We search 15 nickel-doped crystals for a maximum gap near the Fermi level of 1.25 eV, within 0.06 eV, and calculate the maximum gap near the Fermi level for one candidate at a time with r2SCAN+rVV10 in the unnamed code. From earlier calculations, I already know the change in volume per atom of every candidate:

| candidate | crystal structure | defect | change in volume (%) |
|---|---|---|---|
| ZnSnP2 | I-42d | Ni-doped, cell of 40 atoms | -2.333 |
| SnS2 | CdI2 type | Ni-doped, cell of 27 atoms | -2.171 |
| HgO | P3_221 | Ni-doped, cell of 24 atoms | -4.182 |
| CuPN2 | I-42d | Ni-doped, cell of 64 atoms | -0.073 |
| GaN | wurtzite | Ni-doped, cell of 36 atoms | -0.171 |
| GeO2 | P3_121 | Ni-doped, cell of 27 atoms | 0.006 |
| ZnAl2O4 | spinel | Ni-doped, cell of 56 atoms | 0.216 |
| GaInO3 | P6_3/mmc | Ni-doped, cell of 40 atoms | -0.379 |
| BaCu2O2 | I4_1/amd | Ni-doped, cell of 30 atoms | -0.132 |
| Ga4CdO7 | C2/c | Ni-doped, cell of 24 atoms | -0.044 |
| LiNbO3 | R-3 | Ni-doped, cell of 40 atoms | -0.555 |
| SiC | P3m1 | Ni-doped, cell of 70 atoms | 0.214 |
| HgSe | P3_221 | Ni-doped, cell of 24 atoms | -4.160 |
| Li2O | Pnma | Ni-doped, cell of 48 atoms | 1.170 |
| Sb2S3 | Pnma | Ni-doped, cell of 40 atoms | -0.853 |

For nickel-doped crystals, earlier results link a larger change in volume per atom to a larger maximum gap near the Fermi level in most cases, and this guides the choice.

The first candidate is Ni-doped GaN, and its maximum gap near the Fermi level is 1.12 eV.

Since the last value is too low, the next candidate is Ni-doped ZnAl2O4, with a larger change in volume per atom of 0.216 %. We obtain 1.84 eV.

Drawing a straight line through the last two points, we find the target at a change in volume per atom of roughly -0.101 %. We choose Ni-doped CuPN2, whose change in volume per atom of -0.073 % lies closest, and obtain 1.28 eV.

This matches 1.25 eV within the tolerance, so the search ends here after three runs.